# Solution: the biaxial strain in the (001) plane needed for a given mean nearest-neighbour distance of ScN (rock salt)

At which biaxial strain in the (001) plane does the mean nearest-neighbour distance of ScN (rock salt) reach 2.2107 Å, within 0.0030 Å? Calculations with PBE in CP2K answer this. We are restricted to runs at -3, -2, -1 and 0 %.

We start at 0 %. The result is 2.2556 Å.

It is known that stretching a crystal usually moves its atoms apart. Since the value so far is too high, this points the search toward -2 %, and that setting gives 2.2105 Å.

The search is therefore complete after two runs, with the result within the tolerance.